**Which of the crystals that contain sulfur has the volume per atom we want?**

I look among 13 crystals that contain sulfur for one with a volume per atom of 20.1 Å³, within 0.6 Å³. Each candidate is calculated separately with PBE in VASP 6.6.1.

I list the known mean atomic mass for each candidate here.

<table>
<tr><th>candidate</th><th>structure</th><th>mean atomic mass (u)</th></tr>
<tr><td>CdHg4S5</td><td>I-4m2</td><td>107.51</td></tr>
<tr><td>ScCuS2</td><td>I-42d</td><td>43.16</td></tr>
<tr><td>Ba3Se2S</td><td>P-6m2</td><td>100.33</td></tr>
<tr><td>NaLiS</td><td>half-Heusler</td><td>20.66</td></tr>
<tr><td>InBiTeS2</td><td>Imm2</td><td>103.10</td></tr>
<tr><td>Zn7HgSe7S</td><td>Pm</td><td>77.69</td></tr>
<tr><td>Rb4SeS4</td><td>P-43m</td><td>61.01</td></tr>
<tr><td>MgZn2HgS4</td><td>P3m1</td><td>60.49</td></tr>
<tr><td>Na2H2SO</td><td>Pm</td><td>16.01</td></tr>
<tr><td>Si2GeS6</td><td>C222</td><td>35.68</td></tr>
<tr><td>K2TaNbS6</td><td>Pmm2</td><td>54.44</td></tr>
<tr><td>CaS</td><td>zinc blende</td><td>36.07</td></tr>
<tr><td>Mg2Zn2SeS3</td><td>P3m1</td><td>44.32</td></tr>
</table>

Earlier results for crystals that contain sulfur show that those with a higher mean atomic mass mostly have a larger volume per atom. I use this to choose the next candidate.

The first candidate is Ba3Se2S, and its volume per atom comes out as 36.1 Å³. Too high. The next candidate should have a lower mean atomic mass, so I pick Si2GeS6 (35.68 u), which gives 27.9 Å³. Since the value is too high, I move to Na2H2SO, whose mean atomic mass is lower at 16.01 u. The result is 15.1 Å³. I draw a straight line through the last two points and read off a mean atomic mass of about 23.69 u. Among those left, NaLiS (20.66 u) is nearest, and I get 19.9 Å³. This is the crystal I was looking for, so the search ends after four runs.